### Which of the crystals of four elements reaches a given band gap

The runs below search 11 crystals of four elements for one whose band gap is 1.0 eV, allowing 0.1 eV either way. Each run covers one candidate and uses PBE in Quantum ESPRESSO 7.5.

The following table collects the formation energy of the candidates, as found in earlier calculations.

```
candidate	structure	formation energy (eV/atom)
ZnAlInS4	R3m	-0.744
Zr2Pt2Si3Ge	Pm	-0.656
Ca2AgAuP2	P-6m2	-0.828
Ag2Hg3BrCl4	R3m	-0.313
Li2TiTeO6	Pmm2	-1.746
Sr2InCdBi4	I-4m2	-0.446
HfAl2CdO6	P-3m1	-2.568
CaHfAl2O6	P4/mmm	-2.886
AlGaCu2S4	I-4	-0.700
Nb2SbO7F	Amm2	-2.189
ZrHfSi2O8	Pm	-2.858
```

Among crystals of four elements, earlier results suggest that the band gap mostly falls as the formation energy rises. The search uses this to choose the next candidate.

For the first candidate, Li2TiTeO6, the calculation gives 0.0 eV. Too low, so the next choice is ZrHfSi2O8, whose formation energy is lower (-2.858 eV/atom). The result is 2.5 eV. By a linear estimate from the last two results, the target corresponds to a formation energy near -2.191 eV/atom. The closest remaining candidate is Nb2SbO7F (-2.189 eV/atom), which yields 0.9 eV. With this result the search is complete. It took three runs in total.